# Working out the share of O replaced by Si needed for a given maximum gap near the Fermi level in Ta2O5 (Pmmn)

What we set out to find was the share of O replaced by Si that brought the maximum gap near the Fermi level of Ta2O5 (Pmmn) to 1.93 eV within 0.08 eV, using HSE12s calculations in VASP 6.6.1. Before any of this, the crystal structures had been relaxed with r2SCAN. Only the settings 0, 2.5, 5 and 10 % are admissible for the calculations.

We started at 10 % and got 0.65 eV. That first run, at the outermost setting, gave a value that was too low. Nothing lay past it, so we went the other way to 2.5 %, and the result was 1.92 eV. That fell inside the tolerance, and we were done after two runs.